This protocol describes a search through 13 crystals that contain tin for a minimum direct gap of 0.874 eV, within 0.100 eV. The candidates are calculated one by one with VASP 6.6.1 at the r2SCAN level. We took the crystal structures from an earlier relaxation with PBE.

For every candidate, the mean atomic mass is known beforehand. It is given in the following table.

```
candidate	mean atomic mass (u)
Si3Sn (P3m1)	50.7
SnPbTeS (R3m)	121.4
BaSnO3 (cubic perovskite)	60.8
HfSnO4 (P-42_1m)	60.2
Ge2SnN4 (P2_1/m)	45.7
Si5SnC6 (P3m1)	27.6
HfSi2SnO8 (P3)	40.1
K2SnBr6 (Fm-3m)	75.1
HfSi2SnO8 (Pmmm)	40.1
HfGe2SnO8 (I-4m2)	47.5
Cs2Sn2Br3Cl3 (P4mm)	84.9
Si5SnC6 (R3)	27.6
SrZrSnPbO6 (Pm)	60.1
```

Previous results for crystals that contain tin suggest a rule we can use here: a higher mean atomic mass mostly comes with a smaller minimum direct gap. We pick candidates accordingly. Run 1: HfSi2SnO8 (P3), which gives 3.936 eV. The result is above the target. We therefore choose a candidate with a higher mean atomic mass, namely SnPbTeS (121.4 u), and obtain 0.477 eV. Too low. The next candidate should have a lower mean atomic mass, so we take Cs2Sn2Br3Cl3, whose mean atomic mass is 84.9 u. Result: 0.864 eV. This value matches the target of 0.874 eV, so the crystal is the one sought, and we stop here.